## Share of As replaced by P as a handle on the mean nearest-neighbour distance of GaAlAs2 (P-4m2)

The question here is which share of As replaced by P brings the mean nearest-neighbour distance of GaAlAs2 (P-4m2) to 2.48 Å, with a tolerance of 0.01 Å. The runs were done with PBE in the unnamed code. The set of possible settings is limited to 0, 25, 50, 75 and 100 %.

We start at 25 % and obtain 2.43 Å.

The value is below the target. Since one run gives no direction, we try 75 % next, which gives 2.39 Å.

The last step went the wrong way, so we turn to 0 %, on the other side. It gives 2.48 Å.

That is close enough to the target of 2.48 Å, and the search stops.